The shear modulus of crystals that contain germanium and a search for a target value

We have 10 crystals that contain germanium to choose from. We want one with a shear modulus of 55.3 GPa, give or take 5.0 GPa. Each candidate is calculated in turn with MACE-MPA-0 in MACE. Here is the volume per atom of each candidate, as found in earlier calculations.

```
candidate,structure,volume per atom (Å³)
SiGe3O8,P2/m,9.29
SiGe7Sn2,R3m,25.27
GeSnO3,Cm,14.70
Ge7Sn,Cm,24.85
Ge4TeSeS2,C2/m,22.45
NbWSi3Ge,Amm2,14.31
NbWMo2Ge8,Pmmm,15.81
RuGe,P2_13,14.63
CaMgHfGe2,Cmmm,20.89
Si2GePbN4O2,P1,14.47
```

Earlier results give us a rule of thumb for crystals that contain germanium. When the volume per atom is larger, the shear modulus is mostly lower. This guides which candidate we try.

First up is NbWSi3Ge, with a shear modulus of 148.1 GPa. The result is too high. We move to a larger volume per atom and take SiGe7Sn2 (25.27 Å³). It gives 28.9 GPa. Using a straight line through the last two results, we aim for a volume per atom near 22.84 Å³. The best match left is Ge4TeSeS2, at 22.45 Å³. It gives 30.8 GPa. Too low. The next candidate should have a smaller volume per atom. We choose CaMgHfGe2, whose volume per atom is 20.89 Å³, and get 49.6 GPa. This is too low, so we go to a crystal with a smaller volume per atom. That is NbWMo2Ge8, with 15.81 Å³. Its result is 113.0 GPa. After five runs, the search stops here without a match. The results so far, read together with the rule that guided the search, put the wanted volume per atom between 15.81 Å³ and 20.89 Å³. None of the untried candidates falls in that range. The closest result was for CaMgHfGe2, at 49.6 GPa.